## Setting the lattice parameter a of VCu3Se4 (P-43m) through the share of Se replaced by S

Take VCu3Se4 (P-43m). We change its share of Se replaced by S until the lattice parameter a is 5.57 Å, within 0.01 Å. The calculations are PET-OMat-S, done in UPET 0.3.1. The catch is that runs exist for 0, 25, 50, 75 and 100 % and for nothing in between.

The first run is at 50 %. It gives 5.51 Å. This falls short. One run cannot show the direction, so we check 25 %. It gives 5.57 Å. This is close enough to 5.57 Å. We are done, after two runs.